Determination of the biaxial strain in the (100) plane at which HfO2 (C2/m) attains a prescribed strain normal to the plane

This problem asks for the biaxial strain in the (100) plane that brings the strain normal to the plane of HfO2 (C2/m) to 1.28 %, within 0.20 %. Each run is a PBE calculation in VASP. Calculations can be carried out only at the following settings: -1.6, -0.8, +0.8 and +1.6 %.

Starting at +1.6 %, the calculation gives −1.58 %. With the value too low, the choice of the next setting follows from physics: a crystal that is stretched in a plane usually gets thinner across it. The run at +0.8 % gives −0.80 %. Taking the last two runs and assuming a straight line, the target is expected near −1.33 %. The nearest possible setting is −1.6 %, and it gives 1.64 %. With the target bracketed by the runs at −1.6 % and +0.8 %, the next setting is −0.8 %, which lies in between. It yields 0.81 %. Neither −1.6 % nor −0.8 % gives a result within the tolerance, although the target of 1.28 % lies between them and they are neighbours among the available settings. The nearer one is −1.6 %, with 1.64 %. By linear interpolation, the target would be reached at about −1.25 %.